**A worked search: matching a target minimum direct gap among crystals of space group R3**

The task is to pick, from 9 crystals of space group R3, the one whose minimum direct gap is 6.34 eV within 0.20 eV. We work through the candidates one by one, using PBE0 in VASP. Before these calculations, the crystal structures had been relaxed with a different method, r2SCAN.

Before starting, it helps to list what we already know: the mean atomic mass of every candidate.

<table>
<tr><th>candidate</th><th>mean atomic mass (u)</th></tr>
<tr><td>Li7VO6</td><td>13.97</td></tr>
<tr><td>Hg6Se5S</td><td>135.87</td></tr>
<tr><td>Li7NbO6</td><td>16.96</td></tr>
<tr><td>Mg6Se5S</td><td>47.73</td></tr>
<tr><td>Y2ScGaO6</td><td>38.85</td></tr>
<tr><td>Zn6Se5S</td><td>68.27</td></tr>
<tr><td>Lu3GaO6</td><td>69.06</td></tr>
<tr><td>Ga7As6P</td><td>69.18</td></tr>
<tr><td>Cd6Se5S</td><td>91.78</td></tr>
</table>

When we look at earlier results for crystals of space group R3, a higher mean atomic mass tends to go with a smaller minimum direct gap. That gives us a sensible way to choose.

Starting with Mg6Se5S, we get a minimum direct gap of 4.44 eV. Since the value falls short, we look for a lower mean atomic mass. Li7NbO6 has 16.96 u, and its result is 6.41 eV. We are now close enough to the target of 6.34 eV, and this crystal is the one we wanted.